Calculations with PBEsol in VASP, done one candidate at a time, are used to find which of 9 crystals of three elements has a refractive index of 1.88 within 0.06. Each candidate's band gap, taken from earlier calculations, is shown in the following table.

| candidate | structure | band gap (eV) |
|---|---|---|
| Cd2P3I | C2/c | 1.059 |
| RbKTe | half-Heusler | 2.010 |
| Na4BrCl3 | Pm-3m | 4.736 |
| LiHS | Pmc2_1 | 3.314 |
| Be4CdS5 | R3m | 1.849 |
| GaAgO2 | P6_3/mmc | 0.697 |
| K3CdH5 | I4/mcm | 3.349 |
| TaIrSn | half-Heusler | 0.946 |
| Hf3SnO8 | I-42m | 3.650 |

Earlier results for crystals of three elements show that those with a larger band gap mostly have a lower refractive index. This guides the choice among the candidates. The search opens with Cd2P3I, whose refractive index comes out as 3.33. Since the result exceeds the target, K3CdH5 follows, its band gap being larger at 3.349 eV. The result is 1.79. The last two points, taken on a straight line, suggest a band gap of about 3.215 eV. The best remaining match is LiHS, with 3.314 eV, and its result is 1.81. The value is below the target. A candidate with a smaller band gap, RbKTe at 2.010 eV, gives 1.88. This crystal matches the target of 1.88 and is the one that was looked for. The search ends after four runs.